## Setting the pressure so that BP (wurtzite) has the required change in volume per atom

Task: determine the pressure for which the change in volume per atom of BP (wurtzite) equals -4.0 % to within 0.2 %, using PBEsol calculations in the unnamed plane-wave code. The available settings are 2.5, 5, 7.5 and 10 GPa. Runs cannot be performed anywhere else.

Run 1 at 5 GPa: -2.8 %. The value is above the target. With a single run the direction is unknown, so we try 7.5 GPa, which gives -4.0 %. That is close enough to the target, so we stop here.